At what biaxial strain in the (001) plane does the mean nearest-neighbour distance of CdCu2SnSe4 (I-42m) come to 2.5040 Å, within 0.0005 Å? Calculations with CHGNet 0.3.0 in the chgnet package will settle this. We should keep in mind that runs can only be made at the following settings: 0, +1, +2 and +3 %.

The first calculation is done at 0 %. It gives 2.4984 Å. The value so far is too low. Since stretching a crystal usually moves its atoms apart, the next setting should lie on the side this indicates, and so we take +2 %, which gives 2.5042 Å.

This result is within the tolerance, so the search is finished. Interpolated between the runs, the exact value of 2.5040 Å would lie near +1.93 %.